The task: find the biaxial strain in the (001) plane that gives SnS (Pnma) a minimum optical phonon frequency of 44.0 cm⁻¹, within 0.5 cm⁻¹. We use HISS in the unnamed code. Only the settings -3, -1.5, 0, +1.5 and +3 % are available for a run, and the search stays within them.

We start at 0 % and obtain 41.3 cm⁻¹.

This is too low, and a single run does not show which way to go. A second run at -1.5 % gives 43.8 cm⁻¹.

The search ends here, since the result matches 44.0 cm⁻¹ within the tolerance.